The question here is at which biaxial strain in the (111) plane the in-plane stress of HfOs (CsCl type) comes to -4.5 GPa, to within 0.8 GPa. Calculations with rev-vdW-DF2 in CP2K 2026.2 are used to find it. Calculations can be run only at the settings -2, -1, +1 and +2 %.

We start with -2 % and obtain -8.7 GPa. We know that more stretching needs more tensile stress. With the current value too low, this points to -1 % as the next setting, and the run there gives -4.2 GPa. So -1 % is the answer, with a value of -4.2 GPa. We needed two runs to reach it. To hit -4.5 GPa exactly, interpolation between the runs suggests a setting of about -1.07 %.